I want to find which of 10 crystals of space group R3m has a mean nearest-neighbour distance of 2.356 Å, within 0.030 Å. I calculate the mean nearest-neighbour distance for one candidate at a time with PBEsol in Quantum ESPRESSO. The mean atomic mass is already known for every candidate and is listed below.

<table>
<tr><th>candidate</th><th>mean atomic mass (u)</th></tr>
<tr><td>BeCd4Te5</td><td>110</td></tr>
<tr><td>HfTa2MoC4</td><td>86</td></tr>
<tr><td>Mg2Zn3Se2S3</td><td>50</td></tr>
<tr><td>BaSrBrN</td><td>80</td></tr>
<tr><td>Zn3AlInO6</td><td>39</td></tr>
<tr><td>Al3Ga4As6P</td><td>60</td></tr>
<tr><td>Ca2ClF3</td><td>29</td></tr>
<tr><td>LaB3C3</td><td>30</td></tr>
<tr><td>Rb2K2ZnP2</td><td>54</td></tr>
<tr><td>Si6Ge7Sn</td><td>57</td></tr>
</table>

I go by a trend among crystals of space group R3m: a higher mean atomic mass usually comes with a larger mean nearest-neighbour distance. First run: Si6Ge7Sn, with a mean nearest-neighbour distance of 2.408 Å. Above target. Next candidate: Rb2K2ZnP2, mean atomic mass 54 u, which is lower. It gives 2.850 Å. With Rb2K2ZnP2 the result got further from the target, so the mean atomic mass alone does not decide it. To bring the value down I chose Ca2ClF3, whose mean atomic mass of 29 u is lower. Its result is 2.346 Å. This is within tolerance, so the search ends here after three runs.